The aim is to find the share of Ni replaced by Pd that brings the longitudinal speed of sound of ScNiSb (half-Heusler) to 4.835 km/s, to within 0.030 km/s. Calculations use PET-OMAD-S in UPET. The available settings are 0, 25, 50, 75 and 100 %, and runs are limited to these.

We start at 0 % and obtain 5.310 km/s. Starting from an extreme setting left just one direction open once the first value proved too high. Next in line is 25 %, which yields 5.110 km/s. From a straight line through the two latest results, the target should lie near 59 %. The closest setting, 50 %, gives 4.992 km/s. Next, a linear estimate: about 83 %. The nearest available setting is 75 %, and it gives 4.850 km/s. This lies within the tolerance of the target, so the search ends after four runs.